**Finding the share of La replaced by Y that gives LaLuO3 (Pnma) a chosen formation energy**

We want to know at which share of La replaced by Y the formation energy of LaLuO3 (Pnma) reaches -3.7174 eV/atom, within 0.0002 eV/atom. We answer this with MACE-MPA-0 calculations in MACE. Runs are available at 0, 25, 50, 75 and 100 % and at no other settings.

A first calculation at 100 % returns -3.7170 eV/atom. With the first run at a limit of the range and its value too high, the remaining choices all lie on one side. The run at 50 % yields -3.7264 eV/atom. The target lies between the results at 50 % and 100 %, so the next run is at 75 %, between them. It gives -3.7175 eV/atom. With this result inside the tolerance, we stop after three runs. Interpolation between the runs puts the setting for -3.7174 eV/atom itself at about 80.0 %.